The aim is to find the thickness of a hydrogen-capped film with (110) faces at which SiGe (zinc blende) has a band gap of 2.3 eV, to within 0.1 eV. Each trial setting is calculated with GLLB-SC using GPAW. The structures were not relaxed with the method used for these calculations. They come from an earlier relaxation with PBEsol. Runs are available at 3.9, 5.9, 7.9 and 9.8 Å and at no other settings.

Starting at 3.9 Å, we get a result of 3.2 eV.

With the first run at a limit of the range and its value too high, the remaining choices all lie on one side. The run at 5.9 Å yields 2.3 eV.

With this result inside the tolerance, we stop after two runs.